The question is which of 12 crystals that contain calcium has a shear modulus of 23 GPa, within 2 GPa. Candidates were calculated one after another with MACE-MPA-0 using MACE 0.3.16.

The following table gives the formation energy of the candidates, taken from earlier calculations.

```
candidate	structure	formation energy (eV/atom)
CaLi4ZnSn2	R-3m	-0.371
CaCu2GeTe4	Aem2	-0.401
CaNb2PbO6	P4/mmm	-2.455
CaMgZnN2	P2/c	-0.636
Ca2SnO4	Pbam	-2.637
Ca3ZnO4	P-43m	-2.546
CaYMg4	F-43m	-0.080
SrCaSn2O6	Fm-3m	-2.283
Ca8ZnSnO10	R-3m	-2.700
BaCaHf2O6	Pmm2	-3.475
CaZn3O4	I-42m	-1.897
Ca2LaTaO6	C2/m	-3.257
```

Earlier results for crystals that contain calcium show that those with a higher formation energy mostly have a lower shear modulus. This relation was used to guide the choice of candidates.

The search was begun with CaZn3O4, for which 29 GPa was obtained.

This result is too high, so a candidate with a higher formation energy was taken next: CaMgZnN2, with a formation energy of −0.636 eV/atom. It gave 69 GPa.

Contrary to expectation, the result for CaMgZnN2 lies further from the target, so the formation energy alone is not decisive. Further candidates were then calculated. As the value exceeded the target, CaYMg4, whose formation energy is higher at −0.080 eV/atom, was calculated next and gave 24 GPa.

With this, the sought crystal was found after three runs in total.